Using RPBE calculations in PySCF 2.15.1, one crystal at a time, we look among 10 films with (110) faces for an electron affinity of 4.1 eV, within 0.1 eV. The crystal structures used here had been relaxed beforehand with another method, PBEsol.

For each candidate, the band gap has been calculated before, and we gather these values in the table below.

| candidate | crystal structure | film | band gap (eV) |
|---|---|---|---|
| EuS(110) | rock salt | 4.0 Å | 1.157 |
| LiAgCl2(110) | P4/mmm | 5.3 Å | 1.869 |
| InP(110) | – | 8 Å, P at the surface | 1.412 |
| LiI(110) | rock salt | 6.3 Å | 3.208 |
| ZnSe(110) | – | 8 Å, Se at the surface | 2.157 |
| Zn2TeSe(110) | – | 8 Å, Te at the surface | 1.942 |
| CdSe(110) | zinc blende | 12.9 Å | 1.368 |
| In2SbP(110) | – | 8 Å, Sb at the surface | 0.604 |
| AlSb(110) | zinc blende | 8.7 Å | 0.786 |
| Cs3I2Br(110) | P4/mmm | 9.4 Å | 3.670 |

Earlier results for films with (110) faces show that band gap and electron affinity mostly move in opposite directions, so that a larger band gap tends to go with a smaller value of electron affinity. We use this to guide the choice among the candidates.

1. For Zn2TeSe(110), our first candidate, the result is 3.0 eV.
2. That falls short, so we pick a candidate with a smaller band gap, namely AlSb(110) (0.786 eV), which yields 4.1 eV.

This crystal is therefore the one we were looking for.